# Which of the crystals of three elements meets a volume per atom target

Of 9 crystals of three elements, which reaches a volume per atom of 13.5 Å³ (tolerance 0.8 Å³)? Each candidate is calculated in turn with vdW-DF-cx in SIESTA. Known in advance for all candidates: the mean atomic mass.

<table>
<tr><th>candidate</th><th>mean atomic mass (u)</th></tr>
<tr><td>CsSnCl3 (cubic perovskite)</td><td>72</td></tr>
<tr><td>WMoTe4 (P-6m2)</td><td>132</td></tr>
<tr><td>Cu3Ag3Sn2 (Pmm2)</td><td>94</td></tr>
<tr><td>GaCuO2 (R-3m)</td><td>41</td></tr>
<tr><td>HfWO5 (I4mm)</td><td>63</td></tr>
<tr><td>GaTlSb2 (P-4m2)</td><td>129</td></tr>
<tr><td>Ge2SnTe3 (Immm)</td><td>108</td></tr>
<tr><td>ReMoS4 (R3m)</td><td>68</td></tr>
<tr><td>La2AlCu (P4/mmm)</td><td>92</td></tr>
</table>

Guide for the search: in crystals of three elements, earlier results pair a higher mean atomic mass mostly with a larger volume per atom. First candidate: La2AlCu, with a volume per atom of 24.8 Å³. The result is too high. The next candidate is HfWO5, with a lower mean atomic mass of 63 u. It gives 19.2 Å³. Since the value is above the target, GaCuO2 follows, with its lower mean atomic mass of 41 u. It gives 11.2 Å³. No crystal found. The results and the search rule place the mean atomic mass of the wanted crystal between 41 u and 63 u. None of the remaining untried candidates lies in that interval. Nearest value: 11.2 Å³, for GaCuO2.